## Biaxial strain in the (001) plane needed for a target band gap in Sc2AlN3 (Immm)

The question is which biaxial strain in the (001) plane brings the band gap of Sc2AlN3 (Immm) to 0.477 eV, within 0.007 eV. It is answered with PW91 in FLEUR MaX-R8.1. Structure relaxation was done with r2SCAN prior to the calculations listed here. Values are available at -0.5, 0, +0.5 and +1 %. Other settings have no entries.

At 0 %, the first run gives 0.497 eV. This is too high. One run does not show which way to go, so a second run is made at +1 %. It gives 0.558 eV.

By a straight line through the last two points, the target lies at about -0.33 %. Nearest setting: -0.5 %. Result: 0.461 eV. No available setting works. -0.5 % gives a result on one side of 0.477 eV and 0 % on the other. They are neighbours. Both miss the tolerance. The nearest result is 0.461 eV, from -0.5 %. Interpolating between the two gives about -0.28 %.